## Finding the right biaxial strain in the (010) plane for a chosen volume per atom in TaNbAsP (Cm)

The goal is a volume per atom of 16.65 Å³ for TaNbAsP (Cm), give or take 0.02 Å³. The question is what biaxial strain in the (010) plane gets there. We use PBE calculations in VASP to find out. Runs were possible at a fixed set of settings only. These were -2.25, -1.5, -0.75 and 0 %.

We start at 0 %. The result is 16.79 Å³.

The current value is too high. Here the physics helps, since stretching a crystal usually gives it more volume. The next setting is therefore -0.75 %. It gives 16.66 Å³.

The value is within the tolerance. No further runs are needed.